### Setting the band gap of Pb2SeS (single layer) by varying the biaxial strain in its plane

Sought: the biaxial strain in its plane that brings the band gap of Pb2SeS (single layer) to 1.279 eV, within 0.008 eV. Each run uses PBEsol in GPAW. Runs are restricted to -1.6, -0.8, 0, +0.8 and +1.6 %, and the search is confined to these settings.

The search begins at −1.6 %, with a result of 1.164 eV. Since the first run already used an end setting and fell short, the remaining candidates all lie on one side of it. Of these, −0.8 % was tried next and gave 1.187 eV.

Drawing a straight line through the last two results puts the target near +2.40 %. The run at +1.6 %, the nearest setting, gives 1.325 eV. A linear estimate puts the target at roughly +0.80 %, so the next run is at +0.8 %, the closest setting. It gives 1.284 eV. This is within the tolerance. The search is complete after four runs.